Identification of a crystal with a specified formation energy among crystals that contain lithium

A formation energy of -0.91 eV/atom, within 0.08 eV/atom, is to be found among 12 crystals that contain lithium. Calculations with PBEsol in VASP 6.6.1 are carried out for one candidate at a time.

From earlier calculations, the mean nearest-neighbour distance is known for each of the candidates. The table below gives these values.

```
candidate    structure  mean nearest-neighbour distance (Å)
Na3Li2F5          R-3m                               2.1679
Li2CdPb        Heusler                               2.9165
Li6AsPO8            Pm                               1.7483
Li4Mg4Bi3As      P-43m                               2.7910
LiPdPt3           P2/m                               2.6762
LiLaRu2O6       P4/mmm                               2.0740
LiScVS4           P2/m                               2.4228
NaLiTa2S6         Cmmm                               2.4853
LiPt2Ge        Heusler                               2.6042
LiAlSe2            R3m                               2.3595
LiAl2AgTe4         I-4                               2.6548
BaLiTeF         P4/nmm                               2.7047
```

The selection makes use of the observation, from earlier results for crystals that contain lithium, that a larger mean nearest-neighbour distance is mostly accompanied by a higher formation energy. The calculation is first performed for LiLaRu2O6, yielding a formation energy of -1.75 eV/atom. Since the value falls short of the target, a candidate with a larger mean nearest-neighbour distance is chosen, namely LiAlSe2 (2.3595 Å). The calculation yields -0.94 eV/atom. This crystal meets the target of -0.91 eV/atom within the tolerance and is thus the one that was sought. The search required two runs.